Locating the strain along [100] under uniaxial stress at which PdPtSn8 (C222) reaches a set density

At which strain along [100] under uniaxial stress does the density of PdPtSn8 (C222) reach 8.622 g/cm³, within 0.008 g/cm³? We answer this with PET-MAD-S 1.6 calculations in UPET. Only the settings -1.5, 0, +1.5 and +3 % can be computed, and the search is restricted to them.

Starting from +1.5 %, the calculation returns 8.563 g/cm³. The value so far is too low. Since stretching a crystal usually lowers its density, the next run moves to -1.5 %. It gives 8.662 g/cm³.

Drawing a straight line through the last two points gives about -0.3 %. The nearest setting we can use, 0 %, yields 8.617 g/cm³. This is within the tolerance, so the search stops here.